One candidate at a time, calculations with PBEsol in Quantum ESPRESSO determine the substitution energy until one of 11 point defects in crystals that contain aluminium gives 3.11 eV within 0.20 eV.

Earlier calculations give the change in volume per atom of each candidate, as the following table lists.

| candidate | crystal structure | defect | change in volume (%) |
|---|---|---|---|
| Al4Ni3Cu | P4/mmm | Pt-doped, cell of 32 atoms | 1.528 |
| AlGa2InO6 | R3 | Pb-doped, cell of 40 atoms | 1.235 |
| Al2In3P5 | R3m | Pb-doped, cell of 30 atoms | 2.494 |
| Al2GaN3 | I4/mmm | S-doped, cell of 30 atoms | 6.378 |
| ScAlN2 | P-3m1 | Cd-doped, cell of 48 atoms | 2.078 |
| Al8CdCu3 | Cmmm | Au-doped, cell of 24 atoms | 1.820 |
| Al4CuRh | I422 | Li-doped, cell of 24 atoms | 0.342 |
| NbAl2Ru | I-4m2 | Cu-doped, cell of 32 atoms | 0.130 |
| ScAl2GaO6 | R3 | Ge-doped, cell of 40 atoms | 1.589 |
| BaAl2Si2O8 | P-3 | Sn-doped, cell of 39 atoms | 2.844 |
| TaAlRu2 | P4/mmm | Pt-doped, cell of 32 atoms | 0.343 |

The search relies on a trend from earlier results for point defects in crystals that contain aluminium: where the change in volume per atom is larger, the substitution energy is mostly higher as well.

1. The search starts with Pt-doped Al4Ni3Cu, whose substitution energy comes out at -0.64 eV.
2. The result falls short of the target. The search moves to a larger change in volume per atom and takes Sn-doped BaAl2Si2O8 (2.844 %), which gives 5.34 eV.
3. A linear estimate from the last two results places the target near a change in volume per atom of 2.353 %. The closest candidate left is Pb-doped Al2In3P5, at 2.494 %, which yields 1.83 eV.

After three runs, the search stops with no crystal found. The results and the guiding rule give the wanted crystal a change in volume per atom between 2.494 % and 2.844 %, yet none of the untried candidates lies there. Pb-doped Al2In3P5 comes closest, with 1.83 eV.